The task is to find, among 12 crystals that contain tellurium, one with a mean nearest-neighbour distance of 1.90 Å, give or take 0.03 Å. Candidates are calculated one by one with AM05 in Quantum ESPRESSO. For every candidate, the mean atomic mass is known in advance:

| candidate | structure | mean atomic mass (u) |
|---|---|---|
| Hg2TeSe | P4/mmm | 151.9 |
| Hg2TeS | R3m | 140.2 |
| Cd2TeS | R3m | 96.1 |
| MgTe | zinc blende | 76.0 |
| ZnBeTe2 | P3m1 | 82.4 |
| ZnTe | wurtzite | 96.5 |
| LaTe | rock salt | 133.3 |
| HgTe | zinc blende | 164.1 |
| Cs3TeF | Pm-3m | 109.1 |
| Cd3Hg2Te5 | R3m | 137.6 |
| TeO2 | P4_12_12 | 53.2 |
| Mg4TeSe3 | Pm-3m | 57.7 |

Previous results for crystals that contain tellurium suggest a useful rule: where the mean atomic mass is higher, the mean nearest-neighbour distance is mostly larger too. The search makes use of this. For Hg2TeS, the first crystal calculated, the mean nearest-neighbour distance is 2.62 Å. To bring the value down, the next choice has a lower mean atomic mass: Mg4TeSe3, at 57.7 u, giving 2.79 Å. The result for Mg4TeSe3 is further from the target than before, against the rule of thumb, which means the mean atomic mass does not tell the whole story. The search goes on regardless. Since the value is above the target, a crystal with a lower mean atomic mass comes next. TeO2, whose mean atomic mass is 53.2 u, yields 1.91 Å. This crystal is the one the search set out to find.